Here the question is which of 11 crystals with the zinc-blende structure reaches an effective hole mass of 0.180 mₑ, within 0.008 mₑ. The candidates are calculated with GLLB-SC in GPAW 26.7.0, one at a time. The crystal structures were relaxed beforehand with PBEsol, a different method from the one used for these values.

For each candidate, the band gap is known from earlier calculations:

| candidate | band gap (eV) |
|---|---|
| BeSe | 4.18 |
| GeC | 2.66 |
| AlP | 2.77 |
| SnC | 1.21 |
| BAs | 1.73 |
| ZnS | 3.74 |
| BeS | 4.92 |
| ZnSe | 2.36 |
| CdTe | 1.46 |
| BeTe | 3.07 |
| CdSe | 1.44 |

For crystals with the zinc-blende structure, a larger band gap has mostly gone together with a larger effective hole mass in earlier results. We use this to decide which candidate to try. We begin with BeSe. Its effective hole mass comes out as 0.384 mₑ. This is above the target. A smaller band gap should help. CdTe has a band gap of 1.46 eV, and its result is 0.198 mₑ. This is too high, so a crystal with a smaller band gap comes next: SnC, with 1.21 eV. It gives 0.184 mₑ. This matches the target within the tolerance, so this crystal is the one we were looking for.